Adjusting biaxial strain in the (0001) plane to reach a chosen mean nearest-neighbour distance in CoAg (P3m1)

The question addressed is which biaxial strain in the (0001) plane gives CoAg (P3m1) a mean nearest-neighbour distance of 2.5148 Å to within 0.0010 Å. The answer comes from a series of PBEsol calculations in VASP 6.6.1. The available settings are -1.5, -1, -0.5 and 0 %, and runs at any other setting are not possible.

Starting at 0 %, the workflow obtains 2.5213 Å. The value obtained so far is too high. Because stretching a crystal usually moves its atoms apart, the search moves to -1 %, which gives 2.5082 Å. A linear estimate based on the last two runs gives about -0.50 %, and the run at the nearest available setting, -0.5 %, results in 2.5147 Å. This result lies within the tolerance around the target of 2.5148 Å, so the search stops here after three runs.

The following table gathers the runs from the preceding steps, kept in the order in which they were made.

\begin{tabular}{lr}
\hline
strain (\%) & mean nearest-neighbour distance (Å) \\
\hline
0 & 2.5213 \\
-1 & 2.5082 \\
-0.5 & 2.5147 \\
\hline
\end{tabular}